## Choosing the biaxial strain in the (001) plane that gives TaNbP2 (Pc) a target strain normal to the plane

Let us find the biaxial strain in the (001) plane at which TaNbP2 (Pc) reaches a strain normal to the plane of -1.15 %, to within 0.10 %. We try settings one at a time, calculating each with GPAW 26.7.0 at the PBEsol level. The available settings are limited to -1.5, -0.75, +0.75 and +1.5 %.

As a starting point we take +0.75 %, which gives -0.63 %. The value so far is too high. Since a crystal that is stretched in a plane usually gets thinner across it, the next setting should be +1.5 %. It gives -1.22 %. This meets the target of -1.15 % within the tolerance, which took two runs in all. Interpolated between the calculated points, the exact value of -1.15 % falls near +1.411 %.